The task is to find, among 10 crystals that contain hafnium, one whose longitudinal speed of sound equals 6.855 km/s within 0.090 km/s. Each candidate is calculated in turn with SevenNet 0.13.0 at the SevenNet-0 level. The table below lists the candidates together with their volume per atom, as obtained in earlier calculations.

| candidate | structure | volume per atom (Å³) |
|---|---|---|
| HfTiCu3 | P2_1/m | 14.9 |
| HfSiO4 | I4_1/amd | 11.0 |
| ZrHfSn2O8 | P2_1 | 12.9 |
| Hf2TiNbO8 | P1 | 11.1 |
| ScHfC2 | R-3m | 12.8 |
| HfAlC2 | R-3m | 11.1 |
| ZrHfCr2W2 | Imm2 | 16.9 |
| Sr2HfTiO6 | Amm2 | 13.5 |
| CaHf2PbO6 | Amm2 | 13.9 |
| Hf3NbO8 | Pmm2 | 11.2 |

Among crystals that contain hafnium, those with a larger volume per atom have mostly been found to have a lower longitudinal speed of sound. The choice is guided accordingly.

The first crystal calculated is ZrHfCr2W2, with a longitudinal speed of sound of 4.580 km/s. Since the result is too low, a smaller volume per atom is required. The candidate ScHfC2 (12.8 Å³) gives 6.912 km/s. The crystal looked for is thus identified, its result matching the target of 6.855 km/s.